The task was to find which of 15 crystals that contain boron had a linear thermal expansion coefficient at 300 K of 8.38 ×10⁻⁶/K, within 0.20 ×10⁻⁶/K. The linear thermal expansion coefficient at 300 K was calculated with PBE in VASP for one candidate at a time. The formation energy of each candidate was already known from earlier calculations and is listed below.

```
candidate     structure  formation energy (eV/atom)
BN          zinc blende                      -1.210
BAs            wurtzite                      -0.008
ZrB2             P6/mmm                      -1.017
Al3BN4            P-43m                      -1.130
AlB3N4            P-43m                      -0.958
BP          zinc blende                      -0.425
TiB2             P6/mmm                      -1.062
HfB           rock salt                      -0.414
Ti2TaB6            R-3m                      -0.957
Ti2NbB6            R-3m                      -0.953
VB2              P6/mmm                      -0.744
BN             wurtzite                      -1.193
Be2B       antifluorite                       0.041
CaB6              Pm-3m                      -0.408
BaB6              Pm-3m                      -0.409
```

Earlier results for crystals that contain boron showed that those with a higher formation energy mostly had a larger linear thermal expansion coefficient at 300 K, and this guided the choice of candidates.

Ti2NbB6 was taken first, and its linear thermal expansion coefficient at 300 K came out at 5.10 ×10⁻⁶/K. With the result too low, we chose BAs, whose formation energy of -0.008 eV/atom was higher. Its calculation gave 4.27 ×10⁻⁶/K. BAs did not follow the rule of thumb, and its result ended further from the target. The formation energy therefore did not fully decide the outcome, and we carried on. Since the value was too low, the next candidate had a higher formation energy. This was Be2B, with a formation energy of 0.041 eV/atom, and it gave 8.38 ×10⁻⁶/K. With this result close enough to 8.38 ×10⁻⁶/K, the search among the crystals was complete.